## A search among crystals of space group P2/m for a given transverse speed of sound

The goal is a transverse speed of sound of 5.2 km/s, within 0.1 km/s, among 11 crystals of space group P2/m. The candidates are calculated one by one with PET-MAD-S 1.6 in UPET 0.3.1. The following table lists the mean atomic mass of all candidates, which is already available.

\begin{tabular}{lr}
\hline
candidate & mean atomic mass (u) \\
\hline
LuScF6 & 42 \\
Mg2AlIn & 48 \\
NbMo3N4 & 55 \\
YSc4AlN6 & 32 \\
TaW3 & 183 \\
TiRu2WO8 & 47 \\
Sc3AlInN5 & 35 \\
ZrTi2N3 & 38 \\
NbVMo2O8 & 39 \\
Ta5W3 & 182 \\
ZrNbMo2 & 94 \\
\hline
\end{tabular}

To pick candidates, we rely on what earlier results for crystals of space group P2/m show: those with a higher mean atomic mass mostly have a lower transverse speed of sound.

For NbVMo2O8, the first candidate, the calculation yields 4.4 km/s. Because the result is too low, we choose YSc4AlN6 next, whose mean atomic mass of 32 u is lower. Its value is 5.6 km/s. Because the result is too high, we choose ZrTi2N3 next, whose mean atomic mass of 38 u is higher. Its value is 4.9 km/s. Below target. The next choice is Sc3AlInN5, with a lower mean atomic mass of 35 u. Its result is 5.2 km/s. With this result the search is complete, as this crystal is the one we set out to find.